What biaxial strain in the (10-10) plane brings the density of Si2GeC (P3m1) to 3.833 g/cm³? We accept anything within 0.009 g/cm³ and find it with PET-OMAD-S calculations in UPET 0.3.1. The settings we can run are -2, -1, 0, +1 and +2 %, and those are the only ones available to us.

At -2 %, our first calculation comes out at 3.985 g/cm³. Here the physics tells us where to go: stretching a crystal usually lowers its density. Our value is too high, so we step to 0 % and get 3.904 g/cm³. From the last two runs, a linear estimate says about +1.8 %. We go to +2 %, as close as we can get, and the result is 3.812 g/cm³. Since the results at 0 % and +2 % fall on opposite sides of the target, we go to +1 %, between the two. That gives 3.857 g/cm³. The target lies between the results for +1 % and +2 %, which are neighbouring settings, but neither result is within the tolerance. The closest is +2 %, with 3.812 g/cm³. A straight line between the two results reaches 3.833 g/cm³ at about +1.5 %.

For reference, the table collects all of those runs in sequence.

```
strain (%)  density (g/cm³)
-2                    3.985
0                     3.904
2                     3.812
1                     3.857
```